Search over thickness of a film with (001) faces for a target electron affinity of ZrO2 (I4_1/amd)

The task was to determine at which thickness of a film with (001) faces ZrO2 (I4_1/amd) has an electron affinity of 2.048 eV to within 0.008 eV. I answered it with HSE06@PBE runs in GPAW 26.7.0. Before these calculations, I relaxed all structures with PBE. My runs are restricted to a fixed set of settings, namely 8.1, 10.8, 13.5 and 16.2 Å.

At 8.1 Å, the first result was 1.944 eV.

I started at the end of the available range and got a value that was too low. That leaves only the settings on one side, and I continued with 10.8 Å, which gave 2.045 eV.

The result lies within the tolerance of the target, so no further runs are needed.